Calculations at the PBEsol level in Quantum ESPRESSO 7.5 were used to locate the pressure at which TiRu (CsCl type) attains a transverse speed of sound of 3.781 km/s, to within 0.006 km/s. Runs can be carried out only at 0, 3, 6 and 9 GPa, with no intermediate settings.

We began at 0 GPa, which yields 3.657 km/s. With the first run placed at one end of the range of settings and its result too low, all remaining candidates lie on a single side. Among them, 3 GPa comes next, and it gives 3.703 km/s.

According to a linear estimate from the last two runs, the target is reached at about 8.1 GPa. At 9 GPa, the closest available setting, we find 3.780 km/s. The value is within the tolerance, which ends the search.